# Searching among crystals of two elements for a given maximum zone-centre phonon frequency without LO shift

Calculations with PET-MAD-S 1.6, carried out in UPET for one candidate after another, are used to find which of 14 crystals of two elements has a maximum zone-centre phonon frequency without LO shift of 270.66 cm⁻¹ within 20.00 cm⁻¹. Each candidate has a bulk modulus known from earlier calculations. These values appear in the following table.

| candidate | structure | bulk modulus (GPa) |
|---|---|---|
| AlP | zinc blende | 79.72 |
| CdTe | P3_121 | 43.17 |
| Hf3P4 | C2/m | 81.96 |
| GaAs | rock salt | 81.85 |
| SnO2 | rutile | 201.48 |
| PtPb2 | fluorite | 70.08 |
| Mg2Si | antifluorite | 61.18 |
| AlN | rock salt | 229.94 |
| PtPb4 | Ccce | 39.17 |
| LaN | rock salt | 136.11 |
| ZnPd | CsCl type | 132.60 |
| MgAg2 | cubic Laves | 72.28 |
| MoSi2 | I4/mmm | 187.17 |
| Zn3O4 | Fd-3m | 153.08 |

Earlier results for crystals of two elements show that those with a higher bulk modulus mostly have a higher maximum zone-centre phonon frequency without LO shift. This trend guides the choice of candidates. A first calculation, for PtPb4, yields a maximum zone-centre phonon frequency without LO shift of 106.84 cm⁻¹. The result lies below the target. The next candidate therefore has a higher bulk modulus, namely Hf3P4 at 81.96 GPa, and gives 404.16 cm⁻¹. Drawing a straight line through the last two points, one expects the target at a bulk modulus of roughly 62.75 GPa. The nearest remaining crystal is Mg2Si, with 61.18 GPa, which yields 283.02 cm⁻¹. Since this falls within the tolerance, the search is complete and this crystal is the answer.